# Finding the share of Ru replaced by Al at which LaRu2 (cubic Laves) reaches a given density of states near the Fermi level

In this exercise we look for the share of Ru replaced by Al at which LaRu2 (cubic Laves) has a density of states near the Fermi level of 0.76 states/eV per atom, within 0.04 states/eV per atom. The calculations are done with PBE in GPAW. Runs are available only at 0, 25, 50 and 100 %, and no intermediate settings may be used.

Our first run is made at 0 %, and it gives 1.46 states/eV per atom. The value from the first run, made at an extreme setting, is too high. Because no setting lies further out on that side, the search must turn toward the others, and the next run, with 50 %, gives 0.74 states/eV per atom. The result lies within the tolerance, and the search for 0.76 states/eV per atom is complete after two runs.